### Maximum zone-centre phonon frequency without LO shift across crystals of space group I-4m2

Question: which of 11 crystals of space group I-4m2 has a maximum zone-centre phonon frequency without LO shift of 706.30 cm⁻¹, within 30.00 cm⁻¹? We calculate the maximum zone-centre phonon frequency without LO shift one candidate at a time, using MACE-MPA-0 in MACE. Earlier calculations cover the mean nearest-neighbour distance of each candidate. The values are collected in this table.

| candidate | mean nearest-neighbour distance (Å) |
|---|---|
| ScInGeSe4 | 2.75 |
| LuScTa2O8 | 1.91 |
| MgScSe2I | 2.69 |
| LuScV2O8 | 1.82 |
| ZrTi2NbO8 | 1.86 |
| Mg2CrMoO8 | 1.79 |
| LuScNb2O8 | 1.92 |
| CrMoB2 | 2.02 |
| NbAl2Co | 2.70 |
| CeGd2O3 | 2.33 |
| ZrSi2GeO8 | 1.71 |

In earlier results for crystals of space group I-4m2, candidates whose mean nearest-neighbour distance is larger mostly have a maximum zone-centre phonon frequency without LO shift that is lower. We rely on this when choosing.

We start with ScInGeSe4. The result is 232.73 cm⁻¹.

Below target. The next choice is CrMoB2, with a smaller mean nearest-neighbour distance of 2.02 Å. Its result is 726.37 cm⁻¹.

This is the crystal the search was after. It took two runs to find it.